### Searching crystals of three elements for a chosen shear modulus

In this example we search 13 crystals of three elements for one with a shear modulus of 33.95 GPa, within 3.00 GPa. Each candidate's shear modulus is calculated in turn with PET-OMat-S in UPET.

Before we begin, it helps to look at the mean nearest-neighbour distance of each candidate, known from earlier calculations.

```
candidate	mean nearest-neighbour distance (Å)
LiCrS2 (C2/m)	2.467
VMoGe4 (P2_1/m)	2.589
Ni3RuSi4 (R3)	2.372
TiSnO4 (Cmmm)	2.002
AlCoAg (P3m1)	2.540
Al3Cu3Ru4 (C2/m)	2.528
CaMg2As2 (P-3m1)	2.751
TiMoN2 (P-3m1)	2.148
HfNbN (P4/nmm)	2.192
GdV2Ge2 (I4/mmm)	2.636
Ni6MoSn (Pmm2)	2.523
SiGePb2 (C2/m)	2.618
Ta3NbSi4 (Pmmm)	2.577
```

For crystals of three elements, earlier results suggest that the shear modulus is mostly lower where the mean nearest-neighbour distance is larger. This is our guide in choosing the next candidate.

The first candidate is TiSnO4. Its shear modulus comes out as 92.51 GPa. Since the value is too high, we look for a larger mean nearest-neighbour distance. Ni3RuSi4 has 2.372 Å, and its result is 72.37 GPa. We are above the target, so we go to Ta3NbSi4, whose mean nearest-neighbour distance is larger at 2.577 Å. This gives 60.78 GPa. The result is above the target, so the next candidate should have a larger mean nearest-neighbour distance. We choose GdV2Ge2, with 2.636 Å, and get 48.56 GPa. Using a linear estimate from the last two results, the target should lie at a mean nearest-neighbour distance of about 2.707 Å. The nearest candidate left is CaMg2As2, at 2.751 Å, which gives 35.25 GPa. That is close enough to the target of 33.95 GPa, so the search ends with this crystal.